### Finding the thickness of a film with (010) faces at which Ga4As3P (Cm) reaches the wanted ionisation energy

I search for the thickness of a film with (010) faces that gives Ga4As3P (Cm) an ionisation energy of 5.008 eV, within 0.010 eV. The runs use PBE in VASP. Keep in mind that the setup allows 4, 6, 8 and 10.1 Å and nothing else.

I start at 8 Å and get 5.052 eV.

That is too high, and one run does not tell me which way to go, so I make a second run at 4 Å. It gives 5.305 eV.

The last step goes the wrong way, so I try 10.1 Å, on the other side. It gives 5.005 eV.

This lies within the tolerance, so I stop the search.